The question is simple to state: what biaxial strain in the (001) plane gives BaTiO3 (Amm2) a band gap of 2.067 eV, to within 0.006 eV? Calculations with PBEsol in VASP 6.6.1 provide the answer. I can only run the calculation at the following settings: -2.4, -1.2, 0, +1.2 and +2.4 %.

I begin at 0 %, which gives 2.098 eV.

That is too high, and a single run does not tell me which way to go, so I make a second run at −2.4 %. It gives 2.033 eV.

From the last two runs, a straight line suggests about −1.1 %. I take −1.2 %, the nearest available setting, which gives 2.071 eV.

The result is close enough to the target, so I end the search after three runs.